**Screening point defects in crystals that contain caesium for a target substitution energy**

Among 11 point defects in crystals that contain caesium, which one has a substitution energy of 2.8 eV? The tolerance is 0.2 eV. Candidates are calculated one after another with MACE-MPA-0 in MACE 0.3.16.

For each candidate, the change in volume per atom is already available from earlier calculations. These values are collected in the following table.

```
candidate	crystal structure	defect	change in volume (%)
CsOs2O6	Fd-3m	Rb-doped, cell of 36 atoms	-0.333
Cs2SnCl6	Fm-3m	Al-doped, cell of 36 atoms	-0.136
CsCdF3	cubic perovskite	Al-doped, cell of 35 atoms	-1.252
Cs2AgBiBr6	Fm-3m	I-doped, cell of 30 atoms	1.236
Cs2AlAgCl6	Fm-3m	Sn-doped, cell of 40 atoms	5.739
Cs2BrCl	P4/mmm	S-doped, +1.2% biaxial strain in the (001) plane, cell of 32 atoms	-0.035
Cs4Au7Sn2	R-3m	Al-doped, cell of 26 atoms	-2.297
CsFe2As2	I4/mmm	Si-doped, cell of 25 atoms	0.379
CsBe2BO3F2	R32	Ge-doped, cell of 36 atoms	1.724
CsMgCl3	P6_3/mmc	Ba-doped, cell of 30 atoms	-4.488
Cs2HfCl6	Fm-3m	Te-doped, cell of 36 atoms	4.707
```

Earlier results indicate a rule for point defects in crystals that contain caesium. Those with a larger change in volume per atom mostly show a higher substitution energy. The search relies on this rule. Candidate one is Al-doped CsCdF3. Its calculated substitution energy is -4.4 eV. Too low, so we move to a larger change in volume per atom. The candidate is Te-doped Cs2HfCl6, at 4.707 %. The calculation yields 2.9 eV. This is the crystal that was looked for. No further candidates need to be checked.